The question here is which of the 14 crystals of space group Pm comes to a band gap of 0.53 eV, to within 0.03 eV. Calculations are done one candidate at a time, with HSE06@PBE in GPAW. The crystal structures had been relaxed beforehand with rev-vdW-DF2, not with the method used for these calculations. Each candidate's mean atomic mass, known in advance, is as follows.

```json
[
  {"candidate": "W4Te7S", "mean atomic mass (u)": 138.4},
  {"candidate": "WMo3Se4S4", "mean atomic mass (u)": 76.3},
  {"candidate": "GeSnPb2S4", "mean atomic mass (u)": 91.7},
  {"candidate": "Sn2Pb2Te3Se", "mean atomic mass (u)": 139.2},
  {"candidate": "SiAs2TeO8", "mean atomic mass (u)": 36.1},
  {"candidate": "Ge3PbSe3S", "mean atomic mass (u)": 86.8},
  {"candidate": "Sn2Pb2Se3S", "mean atomic mass (u)": 115.1},
  {"candidate": "Ge2Sn2TeSe2S", "mean atomic mass (u)": 87.5},
  {"candidate": "WMoTe3S", "mean atomic mass (u)": 115.8},
  {"candidate": "Ga4In4Se7S", "mean atomic mass (u)": 82.7},
  {"candidate": "Pb8Te2Se3S3", "mean atomic mass (u)": 140.4},
  {"candidate": "MoTeS", "mean atomic mass (u)": 85.2},
  {"candidate": "Mo4Te7S", "mean atomic mass (u)": 109.1},
  {"candidate": "WMo3Te6S2", "mean atomic mass (u)": 108.5}
]
```

Among crystals of space group Pm, a higher mean atomic mass has mostly gone with a smaller band gap in earlier results. The search used this as a guide.

Starting with GeSnPb2S4, the calculated band gap is 1.25 eV. To bring the value down, a candidate with a higher mean atomic mass is needed. W4Te7S, whose mean atomic mass is 138.4 u, gives 1.04 eV. The value is above the target, so Pb8Te2Se3S3 is chosen for its higher mean atomic mass of 140.4 u. Its result is 0.55 eV. That matches 0.53 eV closely enough, so the search stops after three runs.